Adjusting strain along [001] under uniaxial stress to reach a target Fermi velocity in V3Mn (Cmmm)

At which strain along [001] under uniaxial stress does the Fermi velocity of V3Mn (Cmmm) reach 3.591 ×10⁵ m/s, within 0.006 ×10⁵ m/s? Calculations with PBE in CP2K 2026.2 answer the question. Calculations are available only at -1.2, 0, +1.2 and +2.4 %.

A first run at 0 % yields 3.687 ×10⁵ m/s. This is above the target. One run does not show which way to go, so a second run is made at +1.2 %. It gives 3.645 ×10⁵ m/s. On a straight line through the last two runs, the target falls at roughly +2.7 %. The next run is therefore at +2.4 %, which gives 3.593 ×10⁵ m/s. That is close enough to the target of 3.591 ×10⁵ m/s, and the search stops here.

Each of the runs described so far appears in the table below, in the order in which it was carried out.

```
strain (%)  mean Fermi velocity (×10⁵ m/s)
0                                    3.687
1.2                                  3.645
2.4                                  3.593
```